## A target maximum zone-centre phonon frequency without LO shift among crystals of space group Cm

Which of 8 crystals of space group Cm has a maximum zone-centre phonon frequency without LO shift of 159 cm⁻¹, within 20 cm⁻¹? We calculate the maximum zone-centre phonon frequency without LO shift for one candidate at a time, using PBE in VASP. Earlier calculations provide a useful starting point. The table lists the volume per atom of every candidate.

```
candidate    volume per atom (Å³)
GeSnSe2                    25.964
In2GeSnO7                  14.362
Y2ScInN4                   13.571
Ge2Sn2Te3Se                29.520
AlIn4SbP4                  26.942
Zn2Cd3TeSe4                28.358
Al4As3F3                   18.644
TaNbP4                     16.053
```

In earlier results for crystals of space group Cm, crystals with a larger volume per atom mostly show a lower maximum zone-centre phonon frequency without LO shift. The choice of candidate follows this trend. The first candidate is Al4As3F3, which gives 638 cm⁻¹. Too high. To bring the value down, we move to a larger volume per atom. The next candidate is Ge2Sn2Te3Se with 29.520 Å³, and it gives 155 cm⁻¹. This crystal meets the target of 159 cm⁻¹. The search took two runs.